The task is to find, among 11 crystals of two elements, a crystal whose Fermi velocity is 2.320 ×10⁵ m/s within 0.200 ×10⁵ m/s. Each candidate is calculated in turn with PBEsol, using SIESTA.

Previous calculations supply the volume per atom for all candidates. They are collected in the following table.

| candidate | structure | volume per atom (Å³) |
|---|---|---|
| CoPt | P4/mmm | 12.94 |
| NbN | wurtzite | 12.93 |
| LuAg2 | I4/mmm | 19.53 |
| Ag2Au | CdI2 type | 16.98 |
| NiCu | Pmmn | 10.82 |
| TaCr | Cmmm | 14.55 |
| RhMo | P4/mmm | 14.31 |
| NbMo | Cmmm | 16.36 |
| FePd | CsCl type | 13.57 |
| Nb3Au | Cmmm | 17.32 |
| VGa | Cmcm | 13.87 |

Earlier results hold a useful trend for crystals of two elements. Their Fermi velocities mostly rise with their volumes per atom, so a larger volume per atom points to a higher Fermi velocity, and this guides the choice. We start with Ag2Au and obtain 13.445 ×10⁵ m/s. This is too high, so the next candidate has a smaller volume per atom: NiCu, at 10.82 Å³. It gives 2.251 ×10⁵ m/s. This crystal is the one sought, and the search ends.